Target: a maximum atomic spin moment of 3.6 μB, within 0.1 μB. Candidates: 9 crystals of space group F-43m. Each is calculated in turn with PBE in Quantum ESPRESSO 7.5. The structures used here are PBEsol relaxations. Earlier calculations give the density of states near the Fermi level of each candidate:

```
candidate	DOS within 0.2 eV of the Fermi level (states/eV per atom)
MnNiAuGe	0.6
MnNiPtGe	0.6
TiCo4W	1.6
MnCoNiGe	0.9
MnNiRuGe	0.7
CoNiCuRu	1.2
TiPt4Mo	1.0
TiNbCo4	1.5
ZnNiAuRh	1.0
```

Earlier results for crystals of space group F-43m suggest that a higher density of states near the Fermi level usually comes with a smaller maximum atomic spin moment. The search uses this.

For TiCo4W, the first candidate, the maximum atomic spin moment comes out as 0.3 μB.

Since the value is too low, MnCoNiGe is tried next for its lower density of states near the Fermi level of 0.9 states/eV per atom. It gives 3.2 μB.

The last two results, joined by a straight line, reach the target at a density of states near the Fermi level of about 0.8 states/eV per atom. Of those left, MnNiRuGe (0.7 states/eV per atom) is closest. It gives 3.3 μB.

The last result is too low. A lower density of states near the Fermi level points to MnNiAuGe (0.6 states/eV per atom), which gives 3.7 μB.

The result lies within the tolerance, so this is the crystal being sought.